We search 8 crystals with the cubic perovskite structure that contain oxygen for an elastic constant C12 of 128.1 GPa, allowing 2.0 GPa. One candidate at a time is calculated with HSE06 in the unnamed plane-wave code. The mean nearest-neighbour distance of every candidate is already known from earlier calculations. The table lists these values.

| candidate | mean nearest-neighbour distance (Å) |
|---|---|
| KTaO3 | 2.16 |
| TaAgO3 | 2.14 |
| BaSiO3 | 2.04 |
| LiTaO3 | 2.12 |
| BaGeO3 | 2.11 |
| BaTiO3 | 2.15 |
| SrGeO3 | 2.06 |
| NaTaO3 | 2.13 |

For crystals with the cubic perovskite structure that contain oxygen, earlier results link mean nearest-neighbour distance and elastic constant C12: where the mean nearest-neighbour distance is larger, the elastic constant C12 is mostly lower. This trend guides the choice.

We start with TaAgO3 and obtain 107.8 GPa. This is too low, so the next candidate has a smaller mean nearest-neighbour distance: BaGeO3, at 2.11 Å. It gives 122.6 GPa. The value falls short of the target. A crystal with a smaller mean nearest-neighbour distance is next, SrGeO3 with 2.06 Å, and it gives 125.1 GPa. The result is too low. With a smaller mean nearest-neighbour distance of 2.04 Å, BaSiO3 is next and gives 165.3 GPa. Outcome of the search: no crystal found. The guiding rule, applied to the data collected, narrows the mean nearest-neighbour distance of the wanted crystal to the range from 2.04 Å to 2.06 Å. No candidate left untried has a mean nearest-neighbour distance inside it. Closest so far: SrGeO3, at 125.1 GPa.